Setting the lattice parameter b of GaAlN2 (P3m1) by share of Ga replaced by In

The task is to determine the share of Ga replaced by In that brings the lattice parameter b of GaAlN2 (P3m1) to 3.175 Å within 0.008 Å. All runs use SevenNet-l3i5+D3(BJ) in SevenNet 0.13.0. Calculations can be carried out for 0, 25, 50, 75 and 100 % only, and at no other setting.

Run 1 at 75 %: 3.275 Å. The result is above the target. A second run at 100 % is needed to see which way to go, and it gives 3.324 Å. From a straight line through the two latest results, the target falls at roughly 24 %. The closest available setting is 25 %. It yields 3.190 Å. The result moved toward the target but did not reach it, so the search continues to 0 %, which gives 3.150 Å. The results for the adjacent settings 0 % and 25 % enclose 3.175 Å, yet each lies outside the tolerance. The closest result belongs to 25 % and amounts to 3.190 Å. Joining the two results by a straight line gives an estimate of about 16 % for the target.